The question for MgAg (CsCl type) is this: at which share of Mg replaced by Li does its lattice parameter c come to 5.417 Å, within 0.010 Å? Calculations with PBEsol in GPAW will tell us. The calculations, however, can be carried out only at 0, 33.3, 66.7 and 100 %, so any answer has to come from among these settings.

At 0 %, the first calculation gives a value of 5.687 Å. The first run was made at one end of the range of settings, and its value came out too high. Only settings on one side of it are left to try, so we turn next to 66.7 %, which gives 5.510 Å. The last step went in the right direction but not far enough, so we move further on, to 100 %. It gives 5.413 Å. That falls within the tolerance, so no further runs are needed, and the search is complete after three runs.